# Change in volume per atom of In4SbAsP2 (P-4m2) as a function of pressure

Question: at which pressure does the change in volume per atom of In4SbAsP2 (P-4m2) reach -8.6 %, within 0.4 %? We answer this with MACE-MPA-0 calculations in MACE 0.3.16. Only the settings 2, 4, 6 and 8 GPa are available for runs.

We start at 8 GPa. The result is -10.7 %. Run one sat at the edge of the available settings. The value it gave was too low. So the search can only move one way from here. Next up is 4 GPa, which gives -6.1 %.

Drawing a straight line through the last two results gives about 6.2 GPa. The next run is at 6 GPa, the nearest option. The result is -8.6 %. This value is close enough to the target of -8.6 %. The search took three runs.

The table below lists every run described above, in the order it was made.

```
pressure (GPa)  change in volume (%)
8                              -10.7
4                               -6.1
6                               -8.6
```